# Screening crystals of space group Pm for a chosen transverse speed of sound

Let us find, among 11 crystals of space group Pm, one whose transverse speed of sound is 1.6 km/s within 0.1 km/s. We calculate the candidates one by one with PBEsol in the unnamed plane-wave code.

From earlier calculations we already know the volume per atom of every candidate:

| candidate | volume per atom (Å³) |
|---|---|
| In4SeS3 | 23.765 |
| Ba4Cl5F3 | 24.699 |
| Si2GeSn3N8 | 13.684 |
| Lu3YO6 | 12.687 |
| Li2YSbTe3Se | 26.334 |
| Al3GaAs2P2 | 21.555 |
| SbAs3 | 23.289 |
| TaSbO5 | 13.736 |
| Ga3AlN4 | 11.146 |
| AlGaSbP | 24.278 |
| Al2GaIn2B3P8 | 17.732 |

This trend holds for crystals of space group Pm in earlier results: a larger volume per atom mostly comes with a lower transverse speed of sound. It helps us decide which candidate to try.

1. First up is Ga3AlN4, with a result of 4.5 km/s.
2. Too high a result points to a larger volume per atom, and Ba4Cl5F3, at 24.699 Å³, is calculated next, yielding 1.6 km/s.

That matches the target of 1.6 km/s, so the search ends with this crystal.